To find the pressure at which Ni3Pd (Fm-3m) has a Fermi velocity of 2.431 ×10⁵ m/s (within 0.005 ×10⁵ m/s), I ran PBEsol calculations in the unnamed code. Runs are restricted to the following settings: 0, 2.5, 5 and 7.5 GPa.

At 2.5 GPa, the first calculation gives 2.400 ×10⁵ m/s. This falls short of the target. A second run at 5 GPa is needed to see which way to move, and it gives 2.430 ×10⁵ m/s. That meets the target within the tolerance, and the search ends there.